To find the biaxial strain in the (001) plane at which LaAlO3 (cubic perovskite) attains an in-plane stress of 4.979 GPa, within 0.600 GPa, we performed a series of PET-OMAD-S calculations with UPET 0.3.1. Since runs are possible only at -1.5, -0.75, +0.75 and +1.5 %, the answer is restricted to these values.

At −1.5 %, the initial run gives −5.873 GPa. It is known that more stretching needs more tensile stress. As the current result was too low, this pointed to +0.75 % as the next setting, and the run there gave 2.699 GPa. From a linear estimate through the previous two runs, the target should lie at about +1.35 %. The closest setting that can be used is +1.5 %, and it gives 5.318 GPa. The result is thus within the tolerance, and the search concluded after three runs in total.

A complete record of the runs discussed above is given in the table that follows, in the order of their execution.

| strain (%) | in-plane stress (GPa) |
|---|---|
| −1.5 | −5.873 |
| 0.75 | 2.699 |
| 1.5 | 5.318 |